**Finding the biaxial strain in the (001) plane that gives Lu2NbAlO7 (Cm) a chosen density**

At which biaxial strain in the (001) plane does the density of Lu2NbAlO7 (Cm) reach 6.149 g/cm³, within 0.007 g/cm³? Calculations with r2SCAN in VASP answer this. A run can be set up at -0.8, 0, +0.8 and +1.6 %, but not at any other setting.

At -0.8 %, the first value is 6.241 g/cm³.

So far the result is too high. It is known that stretching a crystal usually lowers its density. This points to 0 % as the next setting, which gives 6.193 g/cm³.

A linear estimate from the last two runs points to about +0.73 %. The closest setting on offer is +0.8 %. It gives 6.149 g/cm³.

That meets the target within the tolerance, so the search finishes with three runs.

The runs above are gathered in one table, in the order of calculation.

```
strain (%)  density (g/cm³)
-0.8                  6.241
0                     6.193
0.8                   6.149
```